## Screening crystals of two elements for a target effective electron mass

This search looks among 10 crystals of two elements for an effective electron mass of 0.416 mₑ within 0.010 mₑ. Candidates are taken one by one, and each is calculated with r2SCAN+D3(BJ) in the unnamed code. The table below gives the band gap for each candidate, taken from earlier calculations.

| candidate | structure | band gap (eV) |
|---|---|---|
| BiCl | C2/m | 0.7 |
| CdSe | zinc blende | 1.1 |
| SiS2 | CdI2 type | 1.7 |
| PtS2 | CdI2 type | 0.8 |
| GeC | P3m1 | 2.4 |
| H4C5 | P2_1/c | 3.2 |
| ThSe3 | P2_1/m | 1.5 |
| Bi2Te3 | R3m | 0.6 |
| MgCl2 | CdI2 type | 6.4 |
| Al2Se5 | C2/m | 1.6 |

We can use a trend from earlier results for crystals of two elements: those with a larger band gap mostly show a larger effective electron mass.

1. We start with SiS2, which gives 0.381 mₑ.
2. This is too low, so we move to a crystal with a larger band gap: GeC, with 2.4 eV. It gives 0.422 mₑ.

This matches the target of 0.416 mₑ within the tolerance, so this crystal is the one we were looking for, found after two runs.